The work function of In (bcc) should come to 3.741 eV, within 0.010 eV. Runs with PBE in PySCF 2.15.1 search for the thickness of a film with (001) faces that gives it. The only available settings are 5.7, 7.6, 9.5 and 11.5 Å.

A first run at 7.6 Å yields 3.870 eV. Too high. One run gives no direction, so the second is at 5.7 Å, giving 3.987 eV.

Wrong direction. Next is 11.5 Å, on the other side, which gives 3.746 eV. That is close enough to the target of 3.741 eV, and the search stops after three runs.